The question is which strain along a shortest lattice vector under uniaxial stress gives BiSbTe3 (single layer) a band gap of 0.716 eV, within 0.010 eV. It is answered by calculations with PBEsol, carried out in VASP. Calculations are available only at the following settings: 0, +1, +2 and +4 %.

The first setting tried is 0 %, and the value there is 0.762 eV. The search proceeds to +1 % and obtains 0.715 eV. This follows from the first run, made at the edge of the range, having returned too high a value, which left only one side to explore. This is within the tolerance, and the search ends after two runs.